**Finding the biaxial strain in the (001) plane at which CoNi3Si4 (Pmc2_1) reaches a chosen mean nearest-neighbour distance**

The aim here is to find the biaxial strain in the (001) plane at which the mean nearest-neighbour distance of CoNi3Si4 (Pmc2_1) reaches 2.281 Å, within 0.001 Å. This is done with calculations using SevenNet-l3i5 in SevenNet 0.13.0. Only a fixed set of settings is available for the runs, namely -4.5, -3, -1.5 and 0 %.

The value at 0 %, the first setting tried, is 2.286 Å.

The current result is too high. From physics it is known that stretching a crystal usually moves its atoms apart. Following this, the next run used -3 % and gave 2.281 Å.

This meets the target of 2.281 Å within the tolerance, and the search ends.